Among 13 crystals that contain antimony, one with a mean nearest-neighbour distance of 2.740 Å, within 0.020 Å, is sought. The mean nearest-neighbour distance is calculated for one candidate after another with PBEsol in VASP 6.6.1.

Known values of the mean atomic mass are given for all candidates in the following table.

| candidate | mean atomic mass (u) |
|---|---|
| Ag2SbPS4 (C2/m) | 62 |
| GaAg6Sb (Pmm2) | 105 |
| FeSbSe3 (R3c) | 83 |
| Al6Sb3As2P (P3m1) | 59 |
| Ga3SbAs2P2 (Cm) | 68 |
| In10Sb3As6P (P1) | 100 |
| InB4Sb5 (Cm) | 77 |
| CdSnSb2 (Amm2) | 119 |
| Cd6Sb3As (R-3m) | 111 |
| In4Sb3P (P-43m) | 107 |
| AlSb (P6_3/mmc) | 74 |
| GaB2SbN2 (P3m1) | 40 |
| CrSb (zinc blende) | 87 |

Among crystals that contain antimony, a larger mean nearest-neighbour distance is mostly seen where the mean atomic mass is higher, according to earlier results. This guides the selection.

For FeSbSe3, taken first, the mean nearest-neighbour distance is found to be 2.482 Å. The value lies below the target. The next candidate, In4Sb3P, has a higher mean atomic mass (107 u) and yields 2.682 Å. A straight line through the last two results places the target at a mean atomic mass of about 114 u. Of the remaining candidates, Cd6Sb3As comes nearest (111 u) and gives 2.777 Å. The search ends without a match. The mean atomic mass of the wanted crystal is placed between 107 u and 111 u by the results so far and by the rule that guided the search. None of the candidates not yet tried lies in that range. Closest was Cd6Sb3As, at 2.777 Å.